Selecting one of the crystals that contain silver by its effective electron mass

The aim is to find, among 9 crystals that contain silver, a crystal whose effective electron mass is 0.32 mₑ within 0.03 mₑ. Each candidate is calculated in turn with PBEsol in Quantum ESPRESSO. We list the band gap of the candidates in the table below. The values are taken from earlier calculations.

| candidate | structure | band gap (eV) |
|---|---|---|
| Li3AgCl4 | Pm-3m | 1.5 |
| Y2Ti4AgAuO12 | Pm | 1.5 |
| KY2AgO4 | C2/m | 2.0 |
| TlAgGeF6 | F-43m | 2.9 |
| Sc2CuAgCl8 | P-4 | 2.2 |
| LiAg2Br3 | Cmmm | 0.7 |
| AgCl | rock salt | 0.7 |
| AlAgAs2P2 | C2 | 0.9 |
| Ag3Cl2F | I4/mmm | 0.5 |

Among crystals that contain silver, a larger band gap mostly goes with a larger effective electron mass. This is known from earlier results. We use it to choose the next candidate.

Candidate 1 is Sc2CuAgCl8. Its effective electron mass is 0.93 mₑ. Since the value is too high, KY2AgO4 is taken next for its smaller band gap of 2.0 eV. The result is 0.44 mₑ. The value lies above the target. The next choice is Li3AgCl4, with a smaller band gap of 1.5 eV. It gives 0.32 mₑ. The result agrees with the target of 0.32 mₑ within the tolerance. This crystal is the one looked for.